At which strain along [010] under uniaxial stress does the mean nearest-neighbour distance of Ti8CN3 (P2/m) reach 2.055 Å, within 0.001 Å? We answer this with PBEsol calculations in VASP 6.6.1. We can only run the calculation at 0, +1.5, +3 and +4.5 %. No other settings are available.

The first setting is 0 %. It gives 2.063 Å.

The first setting lies at the end of the range. Its value is too high. So the search continues on the one side that is left, with +3 %. This gives 2.055 Å.

The result lies within the tolerance of the target value. We stop.